**Finding the strain along [001] under uniaxial stress at which MgO (rock salt) reaches a chosen minimum direct gap**

For MgO (rock salt), we look for the strain along [001] under uniaxial stress that brings the minimum direct gap to 5.826 eV, allowing a tolerance of 0.009 eV. Each run is a calculation with LAK in VASP. The calculations are limited to a fixed set of settings, namely -1.6, -0.8, 0, +0.8 and +1.6 %, and no values in between are available.

The first calculation is done at −1.6 %. It gives 6.012 eV. With the first run at one end of the range and its value too high, there is only one direction left to search. −0.8 % comes next and yields 5.982 eV. The step helped but fell short, so we push on to 0 %, which yields 5.946 eV.

The last step went the right way but not far enough, so we go on to +1.6 %. This gives 5.824 eV. This is within the tolerance, and the search is complete after four runs. For exactly 5.826 eV, interpolation between the runs gives a setting of about +1.574 %.